### Finding the share of Ti replaced by Zr that gives Ti4Al3Ga (Pmmm) a chosen lattice parameter b

Which share of Ti replaced by Zr gives Ti4Al3Ga (Pmmm) a lattice parameter b of 6.0557 Å, within 0.0200 Å? We answer this with r2SCAN calculations in the unnamed plane-wave code. Runs are available at 0, 25, 50, 75 and 100 % and at no other setting, so the answer must be one of these.

The first run, at 75 %, gives 5.9685 Å. The value lies below the target. A single run gives no direction, so we add a second run at 25 %, which gives 5.7317 Å. The last two runs, joined by a straight line, put the target at about 93 %. We take 100 % as the nearest setting and find 6.0582 Å. This is within the tolerance, so the search stops here.